We want to find, among 12 crystals that contain lead, a crystal whose effective electron mass is 0.287 mₑ, allowing 0.030 mₑ. The effective electron mass is calculated for one candidate after another with PBEsol in VASP 6.6.1.

Earlier calculations give the minimum direct gap of each candidate, as listed below.

| candidate | minimum direct gap (eV) |
|---|---|
| TiSnPb2O6 (Fm-3m) | 2.57 |
| CaPbF4 (R-3m) | 4.85 |
| Pb2TeS5 (C2/c) | 0.82 |
| Nb6PbO16 (Amm2) | 2.30 |
| Sc2ZrPbO6 (R32) | 2.33 |
| Pb2Bi2O7 (Fd-3m) | 1.92 |
| Sr3HfPb2O9 (Cmmm) | 0.78 |
| CdPb3Se4 (R-3m) | 0.33 |
| HfTi2Pb3O9 (Cmmm) | 2.08 |
| ZrTiPb2O6 (Imm2) | 2.71 |
| Pb5Te2Se2S (R3m) | 0.38 |
| BaSrZrPbO6 (F-43m) | 2.52 |

Among crystals that contain lead, a larger minimum direct gap has mostly gone with a larger effective electron mass in earlier results. We use this to decide which candidate to try.

Our first choice is CaPbF4. The result is 0.575 mₑ.

The result exceeds the target. Next comes ZrTiPb2O6, with a smaller minimum direct gap of 2.71 eV, and it gives 0.812 mₑ.

Contrary to the rule of thumb, ZrTiPb2O6 took us further from the target. The minimum direct gap alone does not decide the outcome, and we carry on. We are above the target, so we move to a smaller minimum direct gap and take Pb2Bi2O7 (1.92 eV). The result is 2.422 mₑ.

The result for Pb2Bi2O7 moved away from the target, against the rule of thumb, so the minimum direct gap is not all that counts. We continue with the search. Since the value is too high, we pick a candidate with a smaller minimum direct gap. That is Pb5Te2Se2S, at 0.38 eV, which yields 0.118 mₑ.

Too low. The next candidate, Sr3HfPb2O9, has a larger minimum direct gap of 0.78 eV and gives 0.211 mₑ.

Treating the last two results as lying on a straight line, we expect the target near a minimum direct gap of 1.11 eV. We take Pb2TeS5, whose minimum direct gap of 0.82 eV is closest, and get 0.299 mₑ.

This is the crystal we were looking for, and the search ends here.